**Selection from crystals that contain calcium by maximum zone-centre phonon frequency without LO shift**

This search looked among 12 crystals that contain calcium for one with a maximum zone-centre phonon frequency without LO shift of 261.69 cm⁻¹, within 20.00 cm⁻¹, calculating one candidate after another with SevenNet-l3i5 in SevenNet 0.13.0.

The table below lists the bulk modulus of each candidate, taken from earlier calculations.

| candidate | structure | bulk modulus (GPa) |
|---|---|---|
| CaSc2HfO6 | R3 | 149.72 |
| BaCaW2S6 | P4/mmm | 95.77 |
| Ca2MgPdPt | Imm2 | 65.33 |
| SrCaFe2O6 | P4/mmm | 122.27 |
| Ca3MgO | Pm-3m | 30.92 |
| Ca3Ga | Fm-3m | 25.75 |
| SrCaCu2S4 | P4/mmm | 62.78 |
| SrCaHf2O6 | Amm2 | 146.39 |
| BaCaRu2O6 | P4/mmm | 155.79 |
| CaHf2O5 | Cmcm | 145.56 |
| Ca2ZnCdSe4 | P4/mmm | 54.40 |
| CaZnCdO3 | P3m1 | 92.79 |

The candidates were ordered using earlier results for crystals that contain calcium: in those, a higher bulk modulus mostly meant a higher maximum zone-centre phonon frequency without LO shift. CaSc2HfO6 came first and gave a maximum zone-centre phonon frequency without LO shift of 632.32 cm⁻¹. This was too high, so a crystal with a lower bulk modulus came next: Ca2MgPdPt, whose bulk modulus was 65.33 GPa. It gave 268.58 cm⁻¹. This crystal met the target within the tolerance, so the search ended here.